## Finding the biaxial strain in the (001) plane at which CoSi (P2_13) reaches a target density

For CoSi (P2_13), we look for the biaxial strain in the (001) plane that brings the density to 6.850 g/cm³, within 0.006 g/cm³. The runs are done with PBEsol in VASP. Runs can only be done at -0.5, 0, +0.5 and +1 %. Nothing in between is available.

The first run, at +1 %, gives 6.765 g/cm³. So far the result is too low. It is known that stretching a crystal usually lowers its density. This points to 0 % as the next setting, and it gives 6.849 g/cm³. This meets the tolerance, which ends the search after two runs.